Goal: find a crystal among 8 crystals that contain cadmium with a band gap of 3.0 eV ± 0.1 eV. Each candidate gets its own mBJ run in VASP. Structures: relaxed earlier with PBEsol, then used as they were.

The candidates, with their mean atomic mass, which is known already:

```
candidate     structure  mean atomic mass (u)
MgCd2Te3           P3m1                 105.3
Ga2CdO4              Cc                  45.1
CdHg2Te3           P3m1                 149.4
MgCd2C3N6          C2/m                  30.8
ZnCd3Se4          P-43m                  89.8
CdPb3Te2Se2         R3m                 143.4
Zn4CdSeS4           R3m                  58.1
Zn2CdHg7Te10         P1                 146.2
```

Earlier results for crystals that contain cadmium show that those with a higher mean atomic mass mostly have a smaller band gap. That guides which candidate to try.

Candidate 1 is CdPb3Te2Se2, with a band gap of 1.0 eV. The result is below the target, so the next candidate should have a lower mean atomic mass. Zn4CdSeS4 has 58.1 u and comes out at 3.0 eV. That matches the target of 3.0 eV, and the search is done after two runs.